The aim is to find the strain along [1-100] under uniaxial stress at which GaAlP2 (R3m) reaches a uniaxial stress of −2.196 GPa, to within 0.400 GPa. We use PBE calculations, run in VASP 6.6.1. The workflow supports runs at -3, -1.5, +1.5 and +3 % and at no other settings.

The first run, at +1.5 %, gives 1.915 GPa.

With the value too high at this point, the physics helps: more stretching needs more tensile stress. Following that, the next setting is −3 %, which gave −3.873 GPa.

From a straight line through the two latest points, the target should lie near −1.7 %. At −1.5 %, the nearest available setting, we get −1.938 GPa.

This is close enough to the target of −2.196 GPa, and the search ends after three runs.